At what thickness of a film with (110) faces does the ionisation energy of InN (zinc blende) reach 5.195 eV, within 0.010 eV? Calculations with PBE in Quantum ESPRESSO 7.5 answer this. The available settings are 3.6, 7.1, 10.7 and 14.3 Å. No others can be computed.

The first setting tried is 3.6 Å. It yields 5.456 eV. The value from the first run is too high. That run used an extreme setting, so every remaining setting lies on one side. We try 10.7 Å next and get 5.202 eV. The target is met at 10.7 Å, with 5.202 eV. That took two runs in total.